**Selecting among crystals that contain phosphorus by their density**

Using PBEsol in VASP 6.6.1, we went through 14 crystals that contain phosphorus one candidate at a time, looking for one with a density of 5.2 g/cm³, within 0.1 g/cm³. The table below gives the mean atomic mass of each candidate, which is known beforehand.

```json
[
  {"candidate": "BaPbPBr (Pmm2)", "mean atomic mass (u)": 113.9},
  {"candidate": "Ga3SbP2 (I-4m2)", "mean atomic mass (u)": 65.5},
  {"candidate": "Ga2In2SbAs2P (Pm)", "mean atomic mass (u)": 84.0},
  {"candidate": "BaNiAgP2 (I-4m2)", "mean atomic mass (u)": 73.2},
  {"candidate": "Al2GaSbP2 (I-4m2)", "mean atomic mass (u)": 51.2},
  {"candidate": "YMg2PO2 (I4/mmm)", "mean atomic mass (u)": 33.4},
  {"candidate": "Al2Ga3InAs5P (Cm)", "mean atomic mass (u)": 65.3},
  {"candidate": "P2TeSe (R-3m)", "mean atomic mass (u)": 67.1},
  {"candidate": "BaMg2P2 (P-3m1)", "mean atomic mass (u)": 49.6},
  {"candidate": "In3AuP4 (Pmmm)", "mean atomic mass (u)": 83.2},
  {"candidate": "AlInB6As4P4 (P1)", "mean atomic mass (u)": 39.4},
  {"candidate": "BP (zinc blende)", "mean atomic mass (u)": 20.9},
  {"candidate": "Ti2P4Te (P-6m2)", "mean atomic mass (u)": 49.6},
  {"candidate": "Ga5Sb3P2 (Imm2)", "mean atomic mass (u)": 77.6}
]
```

Earlier work on crystals that contain phosphorus shows that their mean atomic mass and density mostly rise together: a higher mean atomic mass tends to mean a higher density. This informs our choice. Calculating BP first, we find a density of 3.0 g/cm³. Being below the target, this calls for a candidate with a higher mean atomic mass. Ga3SbP2, at 65.5 u, gives 4.8 g/cm³. The last two results, joined by a straight line, suggest a mean atomic mass of about 75.4 u. Among the remaining crystals, Ga5Sb3P2 with 77.6 u is closest. Its result is 5.2 g/cm³. This is close enough to 5.2 g/cm³ to satisfy the tolerance, and we take this crystal as the result.